# Crystals that contain indium: selection of a crystal with a given maximum zone-centre phonon frequency without LO shift

A crystal with a maximum zone-centre phonon frequency without LO shift of 297 cm⁻¹, within a tolerance of 10 cm⁻¹, is sought among 12 crystals that contain indium. Calculations are performed one crystal at a time, with MACE-MPA-0 in MACE 0.3.16. The table below lists the mean nearest-neighbour distance of the candidates, as determined in earlier calculations.

| candidate | structure | mean nearest-neighbour distance (Å) |
|---|---|---|
| LuInCu2O4 | P-3m1 | 1.946 |
| ZnIn2SnO6 | R3 | 2.077 |
| LiInS2 | Pna2_1 | 2.473 |
| ScAlIn2N4 | I-4m2 | 2.157 |
| GaIn2W2C | Amm2 | 2.498 |
| In2PCl | Pmn2_1 | 2.567 |
| InAuSeS | I2_12_12_1 | 2.509 |
| ScAlIn2N4 | C2/m | 2.190 |
| NaInS2 | R-3m | 2.729 |
| Li4InAg2Bi | R3m | 2.845 |
| In3Cu2Au4Pd3 | P3m1 | 2.616 |
| Al3Ga2InAs6 | Pm | 2.488 |

Among crystals that contain indium, a larger mean nearest-neighbour distance has mostly been found together with a lower maximum zone-centre phonon frequency without LO shift in earlier results, and the search is guided accordingly. Starting with GaIn2W2C, a value of 399 cm⁻¹ was obtained. Since the value was above the target, NaInS2 was tried next, with a larger mean nearest-neighbour distance of 2.729 Å. The result was 270 cm⁻¹. A linear estimate from the last two points places the target near a mean nearest-neighbour distance of 2.681 Å. The closest remaining candidate is In3Cu2Au4Pd3, at 2.616 Å, which yielded 279 cm⁻¹. As the last result is too low, In2PCl, with a smaller mean nearest-neighbour distance (2.567 Å), was calculated next and gave 254 cm⁻¹. Against the expected trend, In2PCl moved the value further from the target. Factors other than the mean nearest-neighbour distance therefore play a part, and the search goes on. To bring the value up, the next pick had a smaller mean nearest-neighbour distance. It was InAuSeS, whose mean nearest-neighbour distance was 2.509 Å, and the result was 289 cm⁻¹. This is within the tolerance of the target, so this crystal is the one sought, and the search was ended after five runs.